The lattice parameter b of Zn2SeS (P-4m2) depends on the share of S replaced by Te. Which share of S replaced by Te gives 5.79 Å, within 0.02 Å? PET-OMAD-S+D3(BJ) calculations in UPET 0.3.1 are used to find out. Runs are available only at 0, 33.3, 66.7 and 100 %.

The search starts at 33.3 %. The result is 5.55 Å. The value is below the target. With one run the direction is not known, so the second run is at 100 %. Result: 5.80 Å.

That is close enough to 5.79 Å. Search done after two runs. An interpolation between the runs puts exactly 5.79 Å at about 97.3 %.